The task is to find the share of O replaced by S that brings the density of BaO (rock salt) to 4.61 g/cm³, within 0.08 g/cm³. Each run is a calculation with PBEsol in Quantum ESPRESSO. The allowed settings are 0, 25, 50, 75 and 100 %, and no others.

Step 1: run at 100 %. The value is 4.41 g/cm³. A first result below the target at the outermost setting leaves only one direction open. The search therefore turns to 50 % and finds 4.93 g/cm³. We draw a straight line through the last two results. It meets the target near 81 %. We run at 75 %, the closest setting, and get 4.63 g/cm³. The tolerance is met. The search took three runs.

All runs from this exercise are collected in the following table. The order is the order of calculation.

```
share replaced (%),density (g/cm³)
100,4.41
50,4.93
75,4.63
```